An effective hole mass of 1.1 mₑ, to within 0.1 mₑ, is the aim of a search among 13 crystals that contain aluminium. Candidates are calculated one at a time with LAK in VASP 6.6.1. The crystal structures had been relaxed beforehand with PBEsol. For each candidate, the minimum direct gap from earlier calculations is shown in the table.

| candidate | minimum direct gap (eV) |
|---|---|
| YAlO3 (Imma) | 5.14 |
| YAlN2 (P3m1) | 3.24 |
| AlGa3P4 (R3m) | 2.64 |
| Sc3AlN4 (I4/mmm) | 0.99 |
| Y6ScAlN8 (P2/m) | 0.80 |
| Al6SbAsP4 (Pm) | 1.22 |
| Sc2AlN3 (Imm2) | 3.10 |
| AlGa2InO6 (P-3m1) | 3.21 |
| Al7BN8 (P3m1) | 4.76 |
| Sc2AlIn2N5 (R3m) | 2.28 |
| Al6SbAs2P3 (C2) | 1.85 |
| Al2In5As6P (Imm2) | 1.24 |
| ScAlN2 (C2/m) | 2.43 |

The choice is guided by earlier results for crystals that contain aluminium, in which those with a larger minimum direct gap mostly have a larger effective hole mass.

The first candidate is AlGa3P4, for which an effective hole mass of 0.3 mₑ is obtained.

The result falls short of the target, and a candidate with a larger minimum direct gap is therefore chosen, namely Al7BN8 (4.76 eV). It yields 0.9 mₑ.

This is too low, so a crystal with a larger minimum direct gap is taken next: YAlO3, with 5.14 eV. It gives 1.0 mₑ.

The crystal sought is thus found after three runs.